## Strain along [100] under uniaxial stress as a control on the volume per atom of Cd2Ge2AsP3 (C2)

This search looks for the strain along [100] under uniaxial stress that brings the volume per atom of Cd2Ge2AsP3 (C2) to 23.078 Å³ within 0.020 Å³. All runs use r2SCAN in the unnamed code. Only the settings -2, -1, 0, +1 and +2 % were available for the runs.

Starting at 0 %, the calculation gives 23.119 Å³. The value so far is too high. Since stretching a crystal usually gives it more volume, the next setting is -2 %, which gives 22.938 Å³. Between -2 % and 0 % the value crosses the target. The next run, at -1 %, gives 23.028 Å³. No available setting reaches the target of 23.078 Å³ within the tolerance. It lies between the results for the neighbouring settings -1 % and 0 %, but neither comes close enough. The closest is 0 %, with 23.119 Å³, and a straight line between the two results reaches 23.078 Å³ at about -0.5 %.

Below, the runs are collected in the order in which they were performed.

\begin{tabular}{lr}
\hline
strain (\%) & volume per atom (Å³) \\
\hline
0 & 23.119 \\
-2 & 22.938 \\
-1 & 23.028 \\
\hline
\end{tabular}